The task: among 9 crystals of space group R-3m that contain selenium, find one whose band gap is 2.76 eV, within 0.09 eV. We run LAK in VASP for one crystal at a time. Here is the volume per atom of each candidate, as found in earlier calculations.

```
candidate  volume per atom (Å³)
LiInSe2                    22.6
NaYSe2                     26.1
MgZnSe2                    20.2
CsPt2Se3                   29.8
RbLaSe2                    35.1
Sc2AsSe                    21.2
KPt2Se3                    26.4
HgPbSe2                    28.4
CsLuSe2                    32.3
```

We can lean on earlier results for crystals of space group R-3m that contain selenium. In those, crystals with a larger volume per atom mostly had a larger band gap. The choice follows this trend.

1. We begin with MgZnSe2 and get 1.04 eV.
2. That is too low. So next we pick a crystal with a larger volume per atom: HgPbSe2, at 28.4 Å³. It gives 0.17 eV.
3. This is further from the target than before, even though HgPbSe2 was chosen by the rule of thumb. Clearly the volume per atom is not the only thing that matters. We keep going. We are below the target. So we look for a larger volume per atom. RbLaSe2, at 35.1 Å³, gives 2.75 eV.

The search is over after three runs: this crystal is the one we were looking for.